Searching crystals that contain tantalum for a wanted Young's modulus

The task: among 15 crystals that contain tantalum, find a crystal with a Young's modulus of 233.61 GPa, within 9.00 GPa. UPET 0.3.1 with PET-OMAD-S calculates one candidate after another.

For each candidate, the formation energy is already known from earlier calculations:

| candidate | structure | formation energy (eV/atom) |
|---|---|---|
| TaNb3N4 | C2 | -1.2942 |
| Ta4V6SiGe | P-3m1 | -0.3343 |
| TiTa2Nb2N5 | I4/mmm | -1.3270 |
| Ta2VN3 | P-6 | -1.2208 |
| Hf5TaCN5 | P3m1 | -1.6728 |
| TiTa2Si6 | C222 | -0.6139 |
| Ta2GeC | Immm | -0.1656 |
| TaPd | P4/mmm | -0.3151 |
| TaVN2 | P321 | -1.2346 |
| Ta5NbC3 | P31m | -0.6351 |
| TiTa4Mo5 | P4/mmm | -0.1421 |
| Ta6SiC5 | C2/m | -0.4030 |
| HfTaCN | P4/mmm | -1.2764 |
| HfTa3Si4 | Pm | -0.6177 |
| Ta2V2CN | P3m1 | -0.7676 |

Earlier results for crystals that contain tantalum show that those with a higher formation energy mostly have a lower Young's modulus, and this guides the choice of the next candidate. For Ta2V2CN, the first candidate, the calculated Young's modulus is 243.97 GPa. This is too high, so the next candidate has a higher formation energy: HfTa3Si4, with -0.6177 eV/atom. It gives 229.89 GPa. This value meets the target of 233.61 GPa, so the search has found its crystal.